**A search among crystals of four elements for a chosen volume per atom**

We looked for a crystal with a volume per atom of 32.5 Å³, within 0.6 Å³, among 12 crystals of four elements. Each candidate was calculated in turn with PBE in the unnamed plane-wave code.

The mean atomic mass of each candidate was already known and is listed in the following table.

| candidate | mean atomic mass (u) |
|---|---|
| Al2Ga3SbN6 (P3m1) | 39 |
| Ba3SrAg8As8 (I4/mmm) | 98 |
| LiGe2BiO6 (P4/mmm) | 46 |
| Si6GeSnC6 (R3m) | 31 |
| KTi2FeO6 (P4/mmm) | 29 |
| Ti3Ir3SiGe2 (P3) | 99 |
| YSc2GaN4 (R3m) | 38 |
| Ti3W3SiGe2 (P-62m) | 96 |
| SnPb2Te2Se (P-3m1) | 145 |
| ZnAlCuSb2 (Pmmm) | 80 |
| CaMgGeSe3 (P-6) | 62 |
| VSnPbC (Pmm2) | 97 |

For crystals of four elements, earlier work had found that the volume per atom tended to be larger when the mean atomic mass was higher. This served as a guide in choosing candidates.

For ZnAlCuSb2, the first candidate, the volume per atom was 21.9 Å³. Since the result was too low, the search moved to Ti3Ir3SiGe2, a crystal with a higher mean atomic mass of 99 u. Its value was 15.3 Å³. Against expectation, the result for Ti3Ir3SiGe2 lay further from the target, showing that the mean atomic mass was not all that counted. Further candidates followed. Since the result was too low, the search moved to SnPb2Te2Se, a crystal with a higher mean atomic mass of 145 u. Its value was 32.7 Å³. This result met the target of 32.5 Å³ within the tolerance, so the crystal sought had been identified after three runs.